# Thickness of a film with (010) faces as a control on the mean nearest-neighbour distance of Pd5PtSi3 (Amm2)

The task is to find the thickness of a film with (010) faces at which Pd5PtSi3 (Amm2) has a mean nearest-neighbour distance of 2.450 Å, to within 0.002 Å. The calculations use PET-OMat-S in UPET 0.3.1. The calculations can be set up for the following settings and no others: 5.6, 11.2, 16.8 and 22.4 Å.

The first run, at 5.6 Å, gives 2.402 Å. The first result, taken at an end of the range, was too low. This leaves only one direction open. Running with 16.8 Å gives 2.444 Å.

Still on the same side of the target, we go on to 22.4 Å. This gives 2.449 Å. The value is close enough to the target, so the search ends after three runs.